# Searching crystals of space group P4/mmm that contain ruthenium for a given density of states near the Fermi level

Among 9 crystals of space group P4/mmm that contain ruthenium, we seek a density of states near the Fermi level of 0.823 states/eV per atom, allowing a deviation of 0.030 states/eV per atom. Calculations with r2SCAN in Quantum ESPRESSO proceed one candidate at a time. A relaxation with PBEsol precedes these calculations and fixes the crystal structures.

The table below gives the known mean atomic mass of each candidate.

```json
[
  {"candidate": "NiPtRu2", "mean atomic mass (u)": 114.0},
  {"candidate": "TiRu2W", "mean atomic mass (u)": 108.5},
  {"candidate": "TiRu2Mo", "mean atomic mass (u)": 86.5},
  {"candidate": "IrRu", "mean atomic mass (u)": 146.6},
  {"candidate": "NiRuSi4", "mean atomic mass (u)": 45.4},
  {"candidate": "CoRuSi2", "mean atomic mass (u)": 54.0},
  {"candidate": "NbRu", "mean atomic mass (u)": 97.0},
  {"candidate": "Ti2NbRu3", "mean atomic mass (u)": 82.0},
  {"candidate": "TaNbRu2", "mean atomic mass (u)": 119.0}
]
```

Earlier calculations on crystals of space group P4/mmm that contain ruthenium reveal a trend: the crystals with a higher mean atomic mass mostly show a higher density of states near the Fermi level as well. The search follows this trend.

For NiRuSi4, our first candidate, the calculation yields 0.338 states/eV per atom. The value lies below the target. We therefore choose TiRu2Mo, with a higher mean atomic mass of 86.5 u, and obtain 0.683 states/eV per atom. A straight line through the last two results puts the target at a mean atomic mass of about 103.2 u. Among the remaining candidates, TiRu2W comes nearest (108.5 u), and it gives 0.651 states/eV per atom. Against the rule of thumb, the result for TiRu2W moves away from the target. The mean atomic mass is thus only part of the picture, and we go on. Since the result falls short of the target, the next candidate has a higher mean atomic mass. We take TaNbRu2 (119.0 u) and find 0.823 states/eV per atom. This is the crystal the search looks for, and the search ends after four runs.